Problem: from 12 crystals that contain magnesium, find a crystal with a band gap of 2.14 eV (tolerance 0.09 eV). The band gap is computed with WC in FLEUR for one candidate at a time. The structures used here come from an earlier relaxation with PBEsol. The mean atomic mass of each candidate is known beforehand. The values are:

```
candidate  structure  mean atomic mass (u)
Mg3ZnO4        Pm-3m                  25.3
MgSe       rock salt                  51.6
MgNi2Sn      Heusler                  65.1
MgCdSn2O6         R3                  47.0
MgAuBi        P4/nmm                 143.4
Mg3ZnO4         R-3m                  25.3
Mg6SeSO4       P-3m1                  26.7
MgGaInO4        Imma                  39.0
Rb2MgZnH6      Fm-3m                  26.7
MgW             Cmmm                 104.1
CaMg2Bi2       P-3m1                 101.3
MgGeN2           R3m                  31.2
```

For crystals that contain magnesium, earlier results suggest that a higher mean atomic mass usually comes with a smaller band gap, so the choice follows that trend. First, MgSe is calculated, with a band gap of 1.81 eV. The last value is too low. Choosing a lower mean atomic mass leads to MgGaInO4, with a mean atomic mass of 39.0 u, which gives 2.20 eV. This crystal is the one sought, and the search ends.